Finding the share of Zn replaced by Mg that gives ZnCN2 (I-42d) a chosen density

For ZnCN2 (I-42d), the question is at which share of Zn replaced by Mg the density reaches 2.7 g/cm³, within 0.1 g/cm³. Calculations with PBEsol in VASP answer it one run at a time. The calculations can only be carried out at a fixed set of settings, namely 0, 25, 50, 75 and 100 %.

The search opens at 75 %, with a result of 2.3 g/cm³.

Since the result lies below the target and one run says nothing about the trend, a second run follows at 100 %. The result is 1.9 g/cm³.

A linear estimate from the last two runs puts the target near 50 %. The nearest setting we can use is 50 %, and it yields 2.6 g/cm³.

The target of 2.7 g/cm³ has now been reached closely enough, and the search finishes after three runs.

A summary of all these runs, in the order in which they were made, is given in the table.

```
share replaced (%)	density (g/cm³)
75	2.3
100	1.9
50	2.6
```